Target elastic constant C33 in crystals of space group P4mm that contain silver

Target: an elastic constant C33 of 181.4 GPa, within 5.0 GPa. Candidates: 8 crystals of space group P4mm that contain silver. Method: PBEsol in VASP, one candidate at a time. The table lists the formation energy of each candidate from earlier calculations.

| candidate | formation energy (eV/atom) |
|---|---|
| Na2Ag2TeSe | -0.5499 |
| Al3NiAgIr | -0.5654 |
| Li2Ag2TeSe | -0.5760 |
| Ti2CuAg | -0.0949 |
| GaCoAgAu | -0.0243 |
| Cu2Ag2TeSe | -0.0136 |
| TiAlCoAg | -0.3123 |
| CuAgIrRu | 0.1537 |

The choice follows a trend seen in earlier results for crystals of space group P4mm that contain silver. When the formation energy is higher, the elastic constant C33 is mostly higher too.

We start with CuAgIrRu. It gives 253.7 GPa. Above the target, so we move to a lower formation energy. Ti2CuAg has -0.0949 eV/atom and gives 183.6 GPa. The search is complete. This is the crystal it was looking for.